# Which of the films that contain indium meets the surface energy requirement

Which of 11 films that contain indium has a surface energy of 0.8 J/m², within 0.1 J/m²? To answer this, the surface energy is calculated with PBEsol in Quantum ESPRESSO for one candidate after another. The table below lists the mean nearest-neighbour distance of every candidate, taken from earlier calculations.

| candidate | crystal structure | film | mean nearest-neighbour distance (Å) |
|---|---|---|---|
| Ga2InN3(100) | Cmc2_1 | 9.9 Å | 1.934 |
| InN(11-20) | wurtzite | 10.6 Å | 2.112 |
| AlGaInN3(100) | P2_1 | 4.9 Å | 1.907 |
| AlInCu2O4(010) | C2/m | 7.6 Å | 1.864 |
| Na3In2CoO6(010) | C2/m | 14.1 Å | 2.078 |
| In3Ni2(0001) | P-3m1 | 5.3 Å | 2.650 |
| AlIn4N5(110) | C2/m | 6.1 Å | 2.066 |
| InNi(10-10) | P6/mmm | 16.5 Å | 2.564 |
| ScIn3(111) | Cu3Au type | 7.7 Å | 3.088 |
| Ga3InAs2P2(010) | Cm | 10.0 Å | 2.388 |
| YAl2InN4(11-20) | R3m | 7.8 Å | 2.043 |

The selection is guided by a trend seen in earlier results for films that contain indium: a larger mean nearest-neighbour distance mostly comes with a lower surface energy.

We start with In3Ni2(0001), which gives 1.1 J/m².

Since the value is too high, the next choice is ScIn3(111), with a larger mean nearest-neighbour distance of 3.088 Å. The result is 0.8 J/m².

This crystal meets the requirement, and the search ends here.